### Sn3PbSe2S2 (single layer): finding the right biaxial strain in its plane for a target band gap

Task: tune the biaxial strain in its plane until Sn3PbSe2S2 (single layer) has a band gap of 0.977 eV, within 0.010 eV. All runs are PBEsol in VASP. The available settings are limited to -1.5, -0.75, 0, +0.75 and +1.5 %, and the answer must be sought among these.

The first run, at 0 %, gives 1.045 eV. Above target. A second run at +1.5 % should show the direction. It gives 1.169 eV. Drawing a straight line through the last two points puts the target near -0.82 %. So next is -0.75 %: 0.981 eV. That is within the tolerance, so the search stops here after three runs.

For the record, every run described so far is listed below in the order it was done.

<table>
<tr><th>strain (%)</th><th>band gap (eV)</th></tr>
<tr><td>0</td><td>1.045</td></tr>
<tr><td>1.5</td><td>1.169</td></tr>
<tr><td>-0.75</td><td>0.981</td></tr>
</table>